Finding a suitable density among crystals of space group P-6m2

We have 14 crystals of space group P-6m2 and want one with a density of 13.57 g/cm³, within 0.40 g/cm³. The density is calculated for one candidate at a time, with MACE-MPA-0 using MACE 0.3.16.

We start from the mean atomic mass, which is known for all candidates. It is listed here:

| candidate | mean atomic mass (u) |
|---|---|
| Mn4AlGaC2 | 42.6 |
| CaMg9FeCo | 31.1 |
| PtRu5 | 116.7 |
| Al2CO | 20.5 |
| SrAlSi | 47.6 |
| Al3Rh | 46.0 |
| TaNb2N3 | 68.1 |
| Cd3Te2Se | 111.9 |
| Al3Ni2Cu3 | 48.6 |
| Co2SeS | 57.2 |
| SrAg4CS | 80.5 |
| Pt3Ru5 | 136.3 |
| InCuO2 | 52.6 |
| Co3Ir | 92.3 |

The choice is guided by earlier results for crystals of space group P-6m2. In these, a higher mean atomic mass mostly comes with a higher density.

1. We begin with Mn4AlGaC2. Its density comes out as 6.48 g/cm³.
2. Below the target: a higher mean atomic mass is needed, and Cd3Te2Se, at 111.9 u, gives 6.79 g/cm³.
3. That is too low, so the next candidate should have a higher mean atomic mass: Pt3Ru5, at 136.3 u. It gives 15.55 g/cm³.
4. Too high. PtRu5, with a lower mean atomic mass of 116.7 u, comes next. It yields 13.71 g/cm³.

Since the result lies within the tolerance of the target, this is the crystal we were searching for.